Search over biaxial strain in the (001) plane for a chosen volume per atom of Ta3Cr3W2N4 (P4mm)

Question: at which biaxial strain in the (001) plane does the volume per atom of Ta3Cr3W2N4 (P4mm) reach 11.8 Å³, within 0.1 Å³? I answer it with PBE calculations in VASP. My calculations are restricted to -1.2, 0, +1.2 and +2.4 %, so the answer has to come from those runs.

At 0 % the first run gives 11.5 Å³. Stretching a crystal usually gives it more volume. With the current value too low, that points me to +1.2 %, and the run there gives 11.6 Å³. Closer, but not there yet. I go on to +2.4 %, which gives 11.8 Å³. Close enough to 11.8 Å³. I stop the search after three runs.